## Finding the pressure that gives CdTe (zinc blende) a target band gap

At what pressure does the band gap of CdTe (zinc blende) come to 1.24 eV, within 0.02 eV? To find out, we ran r2SCAN calculations in the unnamed plane-wave code at several settings. Because runs can only be done at -2, 0, 0.9, 2.1 and 30 GPa, the question has to be settled at one of these settings.

The search begins at 0 GPa, where the value is 1.17 eV.

The value is too low, and one run cannot show which direction helps, so we add a run at 0.9 GPa, giving 1.23 eV. This lies within the tolerance of the target, so the search ends here, after two runs.